We want a crystal with a Young's modulus of 163 GPa, within 10 GPa, from a list of 13 crystals that contain titanium. Method: PET-OMat-S, program: UPET, one candidate per run. Earlier calculations give the formation energy for all candidates, collected in this table.

```
candidate           formation energy (eV/atom)
TiVCo4Sn2 (P4/nmm)                       −0.24
SrTiGa4 (P6/mmm)                         −0.29
TiNb2MoN4 (P3m1)                         −1.02
TiVIrMo (F-43m)                          −0.53
ZrTi2Mo2N5 (C2/m)                        −1.17
TiNb2Cu6Pt (P4mm)                        −0.07
TiAl2Ag (I-4m2)                          −0.17
TiTaCo2 (P4/mmm)                         −0.28
Ti3CoSi3Ge (Pm)                          −0.51
Ti2N (P-31m)                             −1.33
ZrTi5N6 (C2/m)                           −1.76
TiTaAlMo (F-43m)                         −0.22
Ti3PtSi3Ge (Pm)                          −0.47
```

For crystals that contain titanium, past results show formation energy and Young's modulus mostly moving in opposite directions: a higher formation energy, a lower Young's modulus. That steers the search.

The first run is TiAl2Ag, giving 100 GPa. Too low, so we chose Ti3CoSi3Ge, with a lower formation energy of −0.51 eV/atom. It gives 160 GPa. This is the crystal we were looking for, found after two runs.